Locating a crystal of a given net spin moment per atom among crystals of space group Pm

Which of 14 crystals of space group Pm reaches a net spin moment per atom of 1.28 μB within 0.05 μB? We answer this by calculating each candidate in turn with PBEsol in GPAW. The table below lists the density of states near the Fermi level of every candidate from earlier calculations.

| candidate | DOS within 0.2 eV of the Fermi level (states/eV per atom) |
|---|---|
| Al2Ni2Cu3Ag3 | 0.551 |
| Fe3Co4Pd | 0.859 |
| Al2Ni2Cu3Pt3 | 0.752 |
| Co2NiRuGe4 | 0.468 |
| Fe2Ni3Pd3 | 1.038 |
| MnAl5Co2CuPt | 0.531 |
| VNi2Pd3SiGe2 | 0.666 |
| Fe3Pd5 | 0.822 |
| CrMoBiSb3 | 0.831 |
| HfTiCr2N2 | 0.684 |
| VMnS2O2 | 0.555 |
| Fe3Pt5 | 0.902 |
| Fe2CoPdB4 | 0.491 |
| Co2Cu3Ag | 0.806 |

Among crystals of space group Pm, a higher density of states near the Fermi level mostly goes with a larger net spin moment per atom, according to earlier results. The search uses this to pick the next candidate.

We begin with Co2NiRuGe4, which gives 0.11 μB. Since the value lies below the target, we choose a higher density of states near the Fermi level and calculate Fe3Pd5 (0.822 states/eV per atom), which gives 1.28 μB. It is the crystal the search is after, so no further candidate is checked.